# Finding a crystal with a chosen volume per atom among crystals of space group R3m

Target: volume per atom of 29.0 Å³ ± 0.8 Å³ among 11 crystals of space group R3m. Candidates are calculated one by one with MACE-MPA-0 in MACE 0.3.16.

Each candidate's mean atomic mass is known in advance, as follows:

| candidate | mean atomic mass (u) |
|---|---|
| Cd4SnTeS4 | 82.42 |
| Zr2Hf2C3N | 73.68 |
| Ga3In2Sb5 | 104.76 |
| InFeCo4NiSb | 73.36 |
| LaLuBiSb | 161.16 |
| GaSbAsP | 74.34 |
| AlFe3N4 | 31.32 |
| Fe2NiPt | 91.37 |
| In5Sb2AsP2 | 95.45 |
| MgSnAsP | 62.23 |
| LiNbO3 | 29.57 |

For crystals of space group R3m, earlier results link mean atomic mass and volume per atom: where the mean atomic mass is higher, the volume per atom is mostly larger as well. This sets the order of the search.

The first candidate is AlFe3N4. Its volume per atom comes out as 10.1 Å³. Too low. In5Sb2AsP2, whose mean atomic mass is 95.45 u, is higher in mean atomic mass and gives 30.9 Å³. A straight line through the last two results puts the target at a mean atomic mass of about 89.59 u. Nearest remaining: Fe2NiPt (91.37 u), which gives 13.0 Å³. The search ended without a match. Based on the results so far and the search rule, the wanted crystal should have a mean atomic mass between 91.37 u and 95.45 u, but none of the untried candidates falls in that range. The closest result was that of In5Sb2AsP2, at 30.9 Å³.